The lattice parameter a of SiO2 (Fd-3m) is to be brought to 8.79 Å, within 0.07 Å, by choosing the share of Si replaced by Sn. r2SCAN calculations in VASP 6.6.1 are used. The possible settings are 0, 50, 75 and 100 %. Values between them were not calculated.

A first calculation at 75 % yields 8.47 Å. This lies below the target. To find the direction, a run at 0 % follows. It yields 7.40 Å. A straight line through the last two runs reaches the target at about 97 %. The nearest available setting is 100 %. It gives 8.84 Å. The value is within the tolerance of the target, so the search stopped.